Among 10 crystals of space group I-4 that contain arsenic, which one has a minimum optical phonon frequency of 65 cm⁻¹ to within 1 cm⁻¹? We calculate the minimum optical phonon frequency with PET-MAD-S 1.6 in UPET 0.3.1, taking one candidate at a time. The known values of the mean atomic mass for all candidates are collected in the table below.

```
candidate,mean atomic mass (u)
TaZn2BAs4,77.78
SiSnPb2As4,107.61
NbZn2BAs4,66.77
Al4GaAs5,55.23
BeHgSn2As4,93.34
ZnBeSn2As4,76.44
BeSn2PbAs4,94.17
GaIn4As5,90.36
BeCuSn2As4,76.21
ZnCdSi2As4,66.71
```

For crystals of space group I-4 that contain arsenic, earlier results indicate that the minimum optical phonon frequency is mostly lower where the mean atomic mass is higher. The choice of candidates follows this trend.

For ZnBeSn2As4, the first candidate, the calculation yields 80 cm⁻¹. Too high. Following the rule of thumb, we move to a higher mean atomic mass and calculate GaIn4As5 (90.36 u), which gives 65 cm⁻¹. This value lies within the tolerance of the target, so this crystal is the one we were looking for.